Our aim was to tune the isotropic strain until the volume per atom of Sb (diamond) came within 0.4 Å³ of 42.8 Å³. All runs were done in the unnamed plane-wave code with PBE. The calculations could be done at -1.4, 0, +4.04 and +4.27 % only.

The first run, at +4.27 %, gives 48.4 Å³. So far the value is too high. We know that a stretched lattice has more volume per atom, so the next step was 0 %, which gave 42.6 Å³. This meets the target of 42.8 Å³ within the tolerance, which ends the search. Interpolated from our runs, the setting for exactly 42.8 Å³ is about +0.147 %.